### Finding the share of O replaced by S that gives Na2O (antifluorite) a target mean nearest-neighbour distance

For Na2O (antifluorite), we search for the share of O replaced by S that gives a mean nearest-neighbour distance of 2.613 Å within 0.020 Å, using PBEsol in Quantum ESPRESSO 7.5. A run is possible at 0, 25, 75 and 100 %, and at no setting in between or beyond.

A first run at 100 % returns 2.819 Å.

A value that is too high at the outermost setting leaves only one direction open. The search therefore tries 75 % next and obtains 2.626 Å. That matches the target of 2.613 Å within the tolerance, and the search ends after two runs.